Among 14 films with (11-20) faces, I searched for one with a surface energy of 1.09 J/m², within 0.07 J/m². The calculations used EAM in LAMMPS, one candidate per run.

I looked up the mean nearest-neighbour distance for each candidate in earlier calculations. The table below lists them.

```
candidate         crystal structure    film  mean nearest-neighbour distance (Å)
Fe3CoNiPt(11-20)               P3m1   6.0 Å                               2.4158
Ag3Pd(11-20)                  P-6m2   5.6 Å                               2.7230
Ni2Pd(11-20)                  P-3m1   6.5 Å                               2.4896
AlCu(11-20)                 WC type   5.5 Å                               2.5328
FeCoPt(11-20)                  P3m1   4.0 Å                               2.4902
Ni(11-20)                       hcp   6.1 Å                               2.4515
AlAg(11-20)                 WC type   4.4 Å                               2.7376
NiCu(11-20)                    R-3m   8.7 Å                               2.4892
W6Mo(11-20)                     R-3  17.9 Å                               2.7110
AgW2(11-20)               CdI2 type   6.9 Å                               2.7214
WMo2(11-20)                   P-3m1   6.7 Å                               2.7075
Co2Ni2Pt(11-20)                 R3m   3.9 Å                               2.4743
Al3CuAg(11-20)                 P3m1   4.3 Å                               2.6075
ZrTi2(11-20)                  P-6m2  11.7 Å                               2.8317
```

Among films with (11-20) faces, a larger mean nearest-neighbour distance mostly goes with a lower surface energy. That is what earlier results show. It guided my choice here.

I started with Fe3CoNiPt(11-20), which gives 2.12 J/m².

The value is too high. Next came Al3CuAg(11-20), with a larger mean nearest-neighbour distance of 2.6075 Å. That gives 1.00 J/m².

That is too low. So the next candidate has a smaller mean nearest-neighbour distance: AlCu(11-20), at 2.5328 Å. It gives 1.42 J/m².

The short answer is that the search found nothing. In total it took three runs. Based on what we computed and on the search rule, the mean nearest-neighbour distance we need lies between 2.5328 Å and 2.6075 Å. I went through the candidates we had not tried yet. None of them has a mean nearest-neighbour distance in that range. The best we got was 1.00 J/m², for Al3CuAg(11-20).